At which share of In replaced by Al does the lattice parameter a of InAs (zinc blende) come to 5.97 Å, within 0.02 Å? We run PBEsol+D3 calculations in SIESTA to find out. At present the workflow accepts just the settings 0, 25, 50, 75 and 100 %.

We begin with a run at 0 %, which gives 6.09 Å. At the outermost setting the first run gives a value that is too high. The remaining candidates all lie on one side, and the next run, with 25 %, gives 5.98 Å. This lies within the tolerance, and the search closes after two runs.